At what share of In replaced by Al does the transverse speed of sound of In2AsP (Cm) come to 3.435 km/s, to within 0.060 km/s? I looked for it with PET-OMat-S, run in UPET. The runs are limited to 16.7, 66.7, 83.3 and 100 %.

I started at 100 %. That gives 3.776 km/s.

Since the first run already used a setting at the end of the range, there was nowhere to go but back. Its value had been too high. I moved to 83.3 %. That run gives 3.421 km/s. That is close enough to the target of 3.435 km/s, and I stopped there.